## Screening crystals that contain tin for a target band gap

Which of 10 crystals that contain tin has a band gap of 1.58 eV, within 0.06 eV? To find out, we calculate the band gap for one candidate after another with PBE in VASP. Structure relaxation was done separately with PBEsol before the calculations shown here.

The mean atomic mass is already known for every candidate and is listed below.

| candidate | mean atomic mass (u) |
|---|---|
| Si7Sn3 (Imm2) | 55 |
| SrCaSn2O6 (P4/mmm) | 46 |
| In2AuSn2 (Aea2) | 133 |
| Ag3PtSn4 (P2/m) | 124 |
| Ca2TiSnO6 (P4/mmm) | 34 |
| CoSn2 (I4/mcm) | 99 |
| BaSnSeO2 (P4/mmm) | 73 |
| Si4Sn (C2/m) | 46 |
| Cu2ZnSnSe4 (I-4) | 78 |
| Zr2HfSnS8 (I-4) | 61 |

For crystals that contain tin, earlier results suggest that the mean atomic mass and the band gap mostly move in opposite directions, so those with a higher mean atomic mass tend to have a smaller band gap. This guides the choice.

Starting with Ag3PtSn4, the band gap is 0.00 eV. Because the result is too low, we choose SrCaSn2O6 next, whose mean atomic mass of 46 u is lower. Its value is 1.61 eV. Since the result agrees with the target value, 1.58 eV, within the tolerance, this is the crystal we wanted.